## Screening crystals that contain boron for a chosen minimum direct gap

Out of 12 crystals that contain boron, which one has a minimum direct gap of 1.211 eV within 0.100 eV? Candidates are calculated one at a time with r2SCAN in VASP to answer this. From earlier calculations, the volume per atom of each candidate is already known:

| candidate | structure | volume per atom (Å³) |
|---|---|---|
| Al2Ga3BN6 | P3m1 | 10.22 |
| Al4GaB3P8 | Cm | 17.01 |
| GaB3P4 | Cm | 13.58 |
| AlGaB2N4 | P3m1 | 8.43 |
| RbZn2BO3F2 | R32 | 16.06 |
| B6P | R-3m | 8.71 |
| B2SbAs | Pm | 15.93 |
| BBr3 | P6_3/m | 29.37 |
| AlBAs2 | Cm | 18.23 |
| B6PN5 | Cm | 6.83 |
| Ga2BSbAs2 | P3m1 | 21.29 |
| B2SeC | I-42d | 9.86 |

The choice of candidates is guided by earlier results for crystals that contain boron, in which a larger volume per atom has mostly gone together with a smaller minimum direct gap.

First up is Al2Ga3BN6, with a result of 3.284 eV. That is too high, so the next candidate should have a volume per atom that is larger: Ga2BSbAs2, with 21.29 Å³. It gives 1.017 eV. Drawing a straight line through the two most recent results suggests a volume per atom near 20.34 Å³, so the next candidate is AlBAs2, with 18.23 Å³, which yields 0.803 eV. The result for AlBAs2 moved away from the target, against the rule of thumb, so the volume per atom is evidently not all that matters. The search continues regardless. As the result lies below the target, the search continues with RbZn2BO3F2, where the volume per atom is smaller at 16.06 Å³, and obtains 4.458 eV. The last two results, joined by a straight line, suggest a volume per atom of about 17.99 Å³. That makes Al4GaB3P8 the next choice, with 17.01 Å³, and it returns 1.213 eV. Since this meets the target value 1.211 eV, the search is finished.